Finding the share of Br replaced by I that gives LiBr (rock salt) a target volume per atom

Using PBE in SIESTA 5.4.2, we seek the share of Br replaced by I for which the volume per atom of LiBr (rock salt) comes to 25.1 Å³, allowing a tolerance of 0.3 Å³. Runs were possible at 0, 25, 50, 75 and 100 % and at no other settings, which limits the question to these points.

The first run, at 0 %, gives 20.9 Å³. With the first run at a limit of the range and its value too low, the search could move in one direction only. It turned next to 25 %, and the result was 22.6 Å³. The previous step moved toward the target without reaching it, so we continue to 50 %, which yields 24.2 Å³. Drawing a straight line through the last two results places the target near 64 %. The run at 75 %, the nearest possible setting, gives 25.7 Å³. Between 50 % and 75 %, two neighbouring settings, the result crosses 25.1 Å³, but neither value is close enough to count. The best available is 75 %, which gives 25.7 Å³. Interpolating linearly between the two suggests that the target would be met at about 65 %.